## Density of Zn2GaPN4 (I-4) as a function of biaxial strain in the (001) plane

The question is this. At what biaxial strain in the (001) plane does the density of Zn2GaPN4 (I-4) reach 5.56 g/cm³, within 0.01 g/cm³? We answer it with r2SCAN+D4 calculations in the unnamed code. We can only run the calculations at 0, +1, +2 and +3 %.

The first run is at 0 %. It gives 5.69 g/cm³. So far the value is too high. Since stretching a crystal usually lowers its density, the search moves to +2 %. The result is 5.60 g/cm³. Fit a straight line to the last two points. It meets the target at about +2.9 %. So the next run is at +3 %, the nearest setting, and gives 5.56 g/cm³. The target is met, so the search finishes.